Calculations with GFN1-xTB in tblite are used to find which of 10 crystals of three elements has a minimum optical phonon frequency of 168.1 cm⁻¹. Candidates are taken one by one, and a deviation of up to 6.0 cm⁻¹ is accepted. For each candidate, the mean nearest-neighbour distance is already known from previous calculations. The table lists these values.

```
candidate  structure  mean nearest-neighbour distance (Å)
NbMo3Se8        Pmm2                               2.5582
Cu2BrCl         P3m1                               2.4232
HfSi4C5           Cm                               1.9438
Ti3CN2          Immm                               2.1070
Si2CN4        P2_1/m                               1.5910
B3AsN2            Cm                               1.5576
Ga5SbAs4          Cm                               2.5111
WMoSe4         P-6m2                               2.5474
Si8Ge3Sn        P3m1                               2.4434
ZrSi5N8           Pm                               1.7740
```

For crystals of three elements, earlier results show that the minimum optical phonon frequency is mostly lower where the mean nearest-neighbour distance is larger. This helps in choosing which candidate to try.

The first candidate is ZrSi5N8. Its minimum optical phonon frequency comes out as 65.0 cm⁻¹. The value lies below the target, so the next candidate needs a smaller mean nearest-neighbour distance. B3AsN2, with 1.5576 Å, gives 248.5 cm⁻¹. By a linear estimate from the last two results, the target lies near a mean nearest-neighbour distance of 1.6524 Å. The closest candidate left is Si2CN4 (1.5910 Å). It gives 170.1 cm⁻¹. The result meets the target value 168.1 cm⁻¹. This crystal is the one sought, found after three runs.